For FeNi (P4/mmm), we search for the thickness of a film with (101) faces that gives a density of states near the Fermi level of 0.92 states/eV per atom, within 0.02 states/eV per atom, using PBE as implemented in VASP 6.6.1. We compute this quantity only at 4.1, 8.2, 12.4 and 16.5 Å.

We start at 16.5 Å and obtain 0.78 states/eV per atom. The search starts at one end of the range, where the value turns out too low. The remaining settings all lie on one side, and the run with 12.4 Å returns 0.82 states/eV per atom. This moves toward the target without reaching it. A further step to 8.2 Å gives 0.92 states/eV per atom. This result lies within the tolerance, and the search ends.